# What biaxial strain in the (110) plane brings B4SbP3 (P-43m) to the wanted minimum direct gap

Problem: find the biaxial strain in the (110) plane for which the minimum direct gap of B4SbP3 (P-43m) is 1.15 eV, within 0.02 eV. Method: calculations with GLLB-SC, carried out in GPAW. The crystal structures were relaxed beforehand with PBE. The available settings are 0, +1, +2 and +3 %, and no other values can be run.

Starting at 0 %, we obtain 1.40 eV. Next comes +2 %, which gives 1.15 eV. It is chosen because the first run, made at the extreme setting, gave a value that was too high, so only settings on the opposite side are left to try. That result is close enough to 1.15 eV, and the search stops after two runs.